The question here is which of 11 crystals of space group Amm2 has a maximum zone-centre phonon frequency without LO shift of 320 cm⁻¹, within 10 cm⁻¹. The maximum zone-centre phonon frequency without LO shift is calculated for one candidate at a time with LDA in VASP 6.6.1.

Listed in the following table is the mean nearest-neighbour distance of each candidate, as obtained in earlier calculations.

| candidate | mean nearest-neighbour distance (Å) |
|---|---|
| VSbO5 | 1.830 |
| BaHf2PbO6 | 2.144 |
| Ga4P3N | 2.146 |
| Hf2SnPbO6 | 2.057 |
| TiTaGe2 | 2.683 |
| SrHf2SnO6 | 2.083 |
| CaHf2SnO6 | 2.040 |
| Si5Ge3 | 2.362 |
| BaCaHf2O6 | 2.126 |
| SrCaHf2O6 | 2.088 |
| SnSiO3 | 1.878 |

As earlier results for crystals of space group Amm2 show, those with a larger mean nearest-neighbour distance tend to have a lower maximum zone-centre phonon frequency without LO shift, which serves as a guide in choosing candidates.

Starting with Hf2SnPbO6, the calculation gives 774 cm⁻¹.

To bring the value down, the next candidate is TiTaGe2, whose mean nearest-neighbour distance is larger at 2.683 Å. The result is 321 cm⁻¹.

At 321 cm⁻¹, the result for TiTaGe2 meets the target. In all, two runs were needed.